Question: which biaxial strain in the (0001) plane brings the maximum zone-centre phonon frequency without LO shift of Al2SbAs (P3m1) to 359 cm⁻¹, within 1 cm⁻¹? We use PBEsol calculations in VASP 6.6.1 to find out. You can run the calculation at -3, -2, -1 and 0 %, but at no other setting.

Run 1 is at -2 %. We get 364 cm⁻¹. The result is above the target. To find the direction, we run at -1 %. This gives 359 cm⁻¹. This is close enough to 359 cm⁻¹. We stop after two runs.